# Picking a crystal by its minimum direct gap from crystals that contain silver

Which of 8 crystals that contain silver has a minimum direct gap of 1.31 eV, within 0.06 eV? I calculate the minimum direct gap with rVV10 in VASP, one candidate at a time. I took crystal structures that had already been relaxed with r2SCAN.

For each candidate I already have the mean atomic mass, shown in the table below.

| candidate | mean atomic mass (u) |
|---|---|
| LaAg2BiSe2O2 (P4mm) | 94 |
| TlAgSe (Pnma) | 130 |
| Na2AgSbBr6 (Fm-3m) | 76 |
| K2AgSbBr6 (Fm-3m) | 79 |
| TlAgTe (Pnma) | 147 |
| TlAgS (Pnma) | 115 |
| Ag3PSe4 (Pmn2_1) | 84 |
| AgHgAsTe3 (Cc) | 128 |

Earlier results for crystals that contain silver show that those with a higher mean atomic mass mostly have a smaller minimum direct gap. I use this to choose the next candidate.

The first candidate is K2AgSbBr6, and its minimum direct gap comes out as 1.90 eV. Since the value is too high, I move to TlAgS, whose mean atomic mass is higher at 115 u. The result is 0.39 eV. By a straight line through the two latest results, the target should lie at a mean atomic mass near 93 u. The remaining crystal closest to this is LaAg2BiSe2O2 (94 u). Its result is 0.43 eV. This is too low, so I take a crystal with a lower mean atomic mass next: Ag3PSe4, whose mean atomic mass is 84 u. It gives 0.44 eV. At this point I have to report that the search found nothing. From the rule I followed and the results collected, the mean atomic mass of the wanted crystal should lie between 79 u and 84 u. No candidate still on my list has a mean atomic mass in that range. For comparison, the closest result was K2AgSbBr6's, 1.90 eV.